Which of 13 films with (001) faces that contain aluminium has a surface energy of 0.822 J/m², within 0.040 J/m²? We compute the surface energy one candidate at a time with MEAM in LAMMPS. From earlier calculations, the candidates have the following mean nearest-neighbour distances:

```
candidate     crystal structure    film  mean nearest-neighbour distance (Å)
Al4Ni3(001)                C2/m   4.6 Å                               2.3965
AlCo(001)                 P2_13   6.8 Å                               2.3245
Al3Fe4(001)              I4/mmm   9.8 Å                               2.4956
Al2Ni(001)                 Immm  16.0 Å                               2.5356
AlPd8(001)               I4/mmm   7.7 Å                               2.6595
AlN(001)              rock salt   8.1 Å                               2.0457
MgAl4(001)                 C2/m  18.7 Å                               2.8570
Al4Co3(001)                C2/m  13.5 Å                               2.3675
AlPt(001)                 P2_13   7.4 Å                               2.4649
Al2CoNi(001)               P2_1   4.6 Å                               2.2936
Al(001)                     fcc  14.1 Å                               2.8600
Al6Co(001)                 C2/m  12.7 Å                               2.6038
MgAl(001)                 Fd-3m   6.4 Å                               2.9066
```

Among films with (001) faces that contain aluminium, a larger mean nearest-neighbour distance has mostly gone with a lower surface energy in earlier results. The choice follows this. First up is Al3Fe4(001): 1.361 J/m². Since the value is too high, we pick MgAl(001) with its larger mean nearest-neighbour distance (2.9066 Å) and obtain 0.717 J/m². A straight line through the last two results puts the target at a mean nearest-neighbour distance of about 2.8396 Å. Closest among those left is MgAl4(001) (2.8570 Å), which gives 0.802 J/m². The result is within tolerance, so this is the crystal sought, and the search ends after three runs.